The task was to find, among 11 crystals of two elements, one whose effective electron mass was 0.406 mₑ within 0.020 mₑ. Candidates were calculated one at a time with r2SCAN in the unnamed plane-wave code. Earlier calculations had given the band gap for every candidate, as listed below.

```
candidate    structure  band gap (eV)
SnO2          P4_2/nmc           1.70
ZnS           wurtzite           2.78
GeO2            rutile           2.51
GeS2             I-42d           2.97
Gd2O3             Ia-3           3.80
Cs3Sb            Fm-3m           1.28
AlN        zinc blende           3.94
SiS2             I-42d           3.53
CsF          rock salt           6.14
CdTe          wurtzite           1.21
CaS          rock salt           2.80
```

In earlier results for crystals of two elements, the effective electron mass was mostly larger when the band gap was larger. The candidates were chosen with this in mind.

1. We started with GeS2, which gave 0.874 mₑ.
2. Since the result was too high, we chose Cs3Sb, with a smaller band gap of 1.28 eV. It gave 0.194 mₑ.
3. Following a straight line through the last two points to a band gap of about 1.81 eV, we chose SnO2 (1.70 eV). The result was 0.184 mₑ.
4. SnO2 did not follow the rule of thumb, and its result moved away from the target. The band gap was clearly not all that mattered, and we kept going. To bring the value up, we picked CaS, with a larger band gap of 2.80 eV, and obtained 0.422 mₑ.

This was the crystal being looked for, and the search ended there.